### Tuning the mean nearest-neighbour distance of TiMoCN (R3m) through the pressure

This part of the report searches for the pressure that gives TiMoCN (R3m) a mean nearest-neighbour distance of 2.0937 Å, within 0.0010 Å, based on calculations with PBEsol in VASP. Only the settings 0, 3, 6 and 9 GPa were available for the runs.

I started with a run at 0 GPa, which gives 2.1098 Å. It is known that pressure usually brings the atoms closer together. As the current value was too high, this pointed towards 6 GPa, and that run returned 2.0972 Å. From a linear estimate based on the last two runs, the target should be reached at about 7.7 GPa. Running at the nearest available setting, 9 GPa, gives 2.0913 Å. Neither 6 GPa nor 9 GPa meets the tolerance, although the target of 2.0937 Å lies between their results and the two settings are neighbours. The closest result is 2.0913 Å, from 9 GPa. Drawing a straight line between both results gives about 7.8 GPa for the target.